This search asks at which share of Si replaced by Ge the distance to the site's neighbours of NiSi (Pnma) reaches 2.4679 Å, within 0.0020 Å. PBEsol calculations in VASP answer it. A run is possible at 0, 6.25, 12.5 and 25 %, and at no setting in between or beyond.

The first run, at 0 %, gives 2.4141 Å.
A value that is too low at the outermost setting leaves only one direction open. The search therefore tries 6.25 % next and obtains 2.4582 Å.
That step points the right way but falls short, so we go further, to 12.5 %, which yields 2.4620 Å.
A straight line through the last two runs reaches the target at about 22.2 %. The nearest available setting is 25 %, which gives 2.4678 Å.
With this result inside the tolerance, the search is complete.